## Finding the biaxial strain in the (0001) plane that gives Mo6SbS8 (R-3) the volume per atom we want

The question here is simple: which biaxial strain in the (0001) plane gives Mo6SbS8 (R-3) a volume per atom of 19.774 Å³, to within 0.070 Å³? We answer it step by step with r2SCAN calculations in the unnamed plane-wave code. Runs are possible at 0, +1.5, +3 and +4.5 %, and at no other settings in between or beyond these.

The first run, at +3 %, gives 19.353 Å³. So far the value is too low. Since stretching a crystal usually gives it more volume, the next setting to try is +4.5 %, which gives 19.818 Å³. This is within the tolerance, so we can stop. At +4.5 % we have 19.818 Å³, after two runs in total. An interpolation between the runs suggests that exactly 19.774 Å³ lies at about +4.36 %.